For Ta (bcc), the thickness of a film with (111) faces is varied until the mean nearest-neighbour distance equals 2.776 Å within 0.007 Å. All runs use MACE-MPA-0 in MACE. Runs are restricted to the settings 3.8, 6.7, 9.6 and 12.5 Å.

At 6.7 Å, the first result is 2.748 Å. This lies below the target. For a second point, the run at 9.6 Å gives 2.749 Å. The step went the right way and fell short, so 12.5 Å is tried next. It gives 2.776 Å. This is within the tolerance of the target, and the search ends.